Selection among crystals of space group P-3m1 that contain arsenic by bulk modulus

Among 8 crystals of space group P-3m1 that contain arsenic, one with a bulk modulus of 54.5 GPa is sought. The tolerance is 2.0 GPa. Calculations run one by one with VASP and PBE. Earlier calculations give the volume per atom of each candidate. The table lists these values.

```
candidate,volume per atom (Å³)
BaMg2As2,27.544
CaMg2As2,23.718
CoAgAs2,17.190
CoAuAs2,17.054
CaCd2As2,24.811
GaIn2SbAs2,24.050
BaCd2As2,28.447
Mg3As2,21.600
```

Among crystals of space group P-3m1 that contain arsenic, a larger volume per atom mostly goes with a lower bulk modulus. This rule comes from earlier results. It is used to pick the next candidate.

First, CoAuAs2 is calculated. It gives 110.1 GPa. The value is too high. The search moves to a larger volume per atom. For BaMg2As2, with 27.544 Å³, the result is 45.1 GPa. The linear estimate from the last two results is a volume per atom of roughly 26.027 Å³. CaCd2As2, with 24.811 Å³, is the closest of those left, and its result is 49.7 GPa. The last two results, joined by a straight line, suggest a volume per atom of about 21.959 Å³. Among those left, Mg3As2 (21.600 Å³) is closest, and it gives 53.5 GPa. This result meets the target of 54.5 GPa. The search ends with this crystal.